**Point defects in crystals that contain zirconium: looking for a chosen defect formation energy**

Among 12 point defects in crystals that contain zirconium I want to find one with a defect formation energy of 16.95 eV, within 0.60 eV. The defect formation energy is computed with PBE in GPAW for one candidate after another.

For each candidate the maximum shift of a host atom is already available from earlier calculations. I list them here.

<table>
<tr><th>candidate</th><th>crystal structure</th><th>defect</th><th>max. shift of a host atom (Å)</th></tr>
<tr><td>ZrTiSi4</td><td>Amm2</td><td>Ti-on-Zr antisite, cell of 30 atoms</td><td>0.1</td></tr>
<tr><td>ZrHfGe2O8</td><td>I-4</td><td>Ge vacancy (site 2 of 2), cell of 23 atoms</td><td>0.2</td></tr>
<tr><td>Zr3CN2</td><td>I4/mmm</td><td>N-on-C antisite, cell of 30 atoms</td><td>0.0</td></tr>
<tr><td>ZrC</td><td>rock salt</td><td>Zr vacancy, cell of 31 atoms</td><td>0.1</td></tr>
<tr><td>ZrHfO4</td><td>P-4m2</td><td>O vacancy (next to 2 Hf), cell of 23 atoms</td><td>0.1</td></tr>
<tr><td>Zr3GeO8</td><td>I-42m</td><td>Zr vacancy (8-fold site), cell of 23 atoms</td><td>0.3</td></tr>
<tr><td>ZrSiO4</td><td>I4_1/a</td><td>Si vacancy, cell of 23 atoms</td><td>0.2</td></tr>
<tr><td>MgZrCu2C2</td><td>P4/mmm</td><td>C vacancy, cell of 23 atoms</td><td>0.1</td></tr>
<tr><td>ZrOs</td><td>CsCl type</td><td>Os vacancy, cell of 31 atoms</td><td>0.1</td></tr>
<tr><td>ZrHfMo4</td><td>F-43m</td><td>Hf-on-Mo antisite, cell of 24 atoms</td><td>0.1</td></tr>
<tr><td>ZrMo2</td><td>cubic Laves</td><td>Mo vacancy, cell of 23 atoms</td><td>0.1</td></tr>
<tr><td>ZrHfTi2O8</td><td>I-4m2</td><td>Ti vacancy (site 2 of 2), cell of 35 atoms</td><td>0.3</td></tr>
</table>

Earlier results for point defects in crystals that contain zirconium show that those with a larger maximum shift of a host atom mostly have a higher defect formation energy. I use this to guide my choice. To begin, I calculate the Zr vacancy in ZrC and obtain a defect formation energy of 8.98 eV. Too low, then. I move to the Ge vacancy in ZrHfGe2O8, whose maximum shift of a host atom is larger at 0.2 Å, and get 10.49 eV. The value falls short, so I look for a larger maximum shift of a host atom and pick the Zr vacancy in Zr3GeO8, at 0.3 Å. Its result is 16.60 eV. This is close enough to the target of 16.95 eV, so I stop here with this crystal after three runs.